To find where the formation energy of AlGa2In2Sb5 (C222_1) equals 0.263 eV/atom within 0.020 eV/atom, we vary the share of Ga replaced by B and calculate each setting with PET-OMat-S in UPET 0.3.1. We compute this quantity only at 0, 25, 50, 75 and 100 %.

A first calculation at 75 % gives 0.146 eV/atom.

This lies below the target, and one point cannot show how the value changes, so a second run follows at 100 %. It gives 0.253 eV/atom.

The result meets the tolerance, and no further runs are needed.